Among 13 crystals of space group P-1, a crystal with a maximum zone-centre phonon frequency without LO shift of 3321.98 cm⁻¹, within 70.00 cm⁻¹, is sought. Candidates are calculated one after another with r2SCAN+D3(BJ), using the unnamed plane-wave code. The mean atomic mass is already known for each candidate and is listed in the following table.

| candidate | mean atomic mass (u) |
|---|---|
| H25C23NO4 | 7.16 |
| C4S3Cl4 | 26.00 |
| H5C9Cl | 9.91 |
| H5C9SClO | 11.57 |
| H10C15O2 | 8.23 |
| PH20C20S12O4F6 | 13.56 |
| H3C4N | 8.13 |
| H13C14S2N2 | 8.82 |
| C4S3Br4 | 42.17 |
| H6Se4C13 | 20.79 |
| H2C6S2I2O | 31.38 |
| H2C7S6 | 18.56 |
| C4S3F4 | 20.02 |

In earlier results for crystals of space group P-1, the mean atomic masses and maximum zone-centre phonon frequencies without LO shift mostly move in opposite directions: a higher mean atomic mass goes with a lower maximum zone-centre phonon frequency without LO shift. The search draws on this.

The first calculation concerns H5C9Cl. Its maximum zone-centre phonon frequency without LO shift comes out at 3207.21 cm⁻¹.

Because the result lies below the target, the choice falls on a crystal with a lower mean atomic mass, namely H10C15O2 (8.23 u). The calculated value is 3230.69 cm⁻¹.

As the value is too low, a candidate with a lower mean atomic mass is selected, namely H25C23NO4, with 7.16 u. Its result is 3294.08 cm⁻¹.

The crystal thus meets the target of 3321.98 cm⁻¹, and the search concludes.